### A target shear modulus among crystals that contain tin

Among 11 crystals that contain tin, the aim is to find a crystal with a shear modulus of 119 GPa, within 4 GPa. Each candidate is calculated in turn, using PET-MAD-S 1.6+D3(BJ) in UPET. Each candidate's mean nearest-neighbour distance has been calculated before, and the table below summarizes these results.

| candidate | structure | mean nearest-neighbour distance (Å) |
|---|---|---|
| GeSnBi4Se8 | Cm | 2.82 |
| HfSnI8 | P2 | 2.78 |
| CdAg2SnTe4 | I-42m | 2.78 |
| CsSnBr3 | cubic perovskite | 3.13 |
| TiSnF8 | Cmmm | 1.87 |
| ZnSnSe2 | R3m | 2.54 |
| GeSnSe2S2 | C2/m | 2.51 |
| Ba2ZrSnO6 | P4/mmm | 2.24 |
| Si6SnC7 | R3m | 1.89 |
| SnO2 | Pa-3 | 2.08 |
| CdCu4HgSn2Te8 | Amm2 | 2.63 |

In earlier results for crystals that contain tin, crystals whose mean nearest-neighbour distance is larger mostly have a shear modulus that is lower, which serves as a guide for the selection.

1. The first calculation, for CsSnBr3, yields 10 GPa.
2. This is too low, so the next candidate should have a smaller mean nearest-neighbour distance. The choice is Ba2ZrSnO6, whose mean nearest-neighbour distance is 2.24 Å, and it gives 104 GPa.
3. Drawing a straight line through the two most recent results places the target near a mean nearest-neighbour distance of 2.10 Å. The nearest remaining crystal is SnO2, at 2.08 Å, which yields 119 GPa.

With this value the crystal meets the requirement, and no further candidates need to be calculated.